## Finding the pressure at which Ru2SnPbO6 (P4/mmm) reaches a target density

Using VASP at the LDA level, I search for the pressure that brings the density of Ru2SnPbO6 (P4/mmm) to 8.96 g/cm³, with a tolerance of 0.02 g/cm³. For this question I was limited to 0, 2, 4 and 8 GPa.

At 0 GPa, the first calculation yields 8.85 g/cm³.

At this point my result was too low. It is known that pressure raises the density, so the next setting I chose was 4 GPa, and it yielded 9.01 g/cm³.

From a linear estimate based on the last two runs, I expect the target near 2.8 GPa. I run the closest available setting, 2 GPa, and obtain 8.93 g/cm³.

Neither 2 GPa nor 4 GPa reaches 8.96 g/cm³ within the tolerance, although these neighbouring settings enclose it. I therefore report 2 GPa, whose result of 8.93 g/cm³ is the closest. From a linear interpolation between the two results, the target would be met at about 2.8 GPa.